Calculations with r2SCAN in VASP are used to find out which share of Se replaced by S brings the volume per atom of CrGe2Se3 (Immm) to 19.256 Å³, to within 0.100 Å³. Only a fixed set of settings is available for the runs, namely 0, 33.3, 66.7 and 100 %.

A first run is made at 33.3 %, and it gives 20.225 Å³. This is higher than the target. To see which direction helps, a second run is made at 100 %, with a result of 18.436 Å³. Drawing a straight line through the last two results puts the target at about 69 %. The closest available setting is 66.7 %, and there the value is 19.270 Å³. This result is close enough to the target of 19.256 Å³, and the search stops after three runs.